At which pressure does the mean nearest-neighbour distance of Ba2Au3Sb3O8 (R32) equal 2.260 Å, within 0.001 Å? Calculations with PBE in Quantum ESPRESSO settle it. The search is limited to 0, 2.5, 5 and 7.5 GPa. Runs cannot be made at any other setting.

The search starts at 5 GPa. The result is 2.270 Å. So far the result is too high. Since pressure usually brings the atoms closer together, the search moves to 7.5 GPa. That run gives 2.260 Å. This lies within the tolerance. The search took two runs.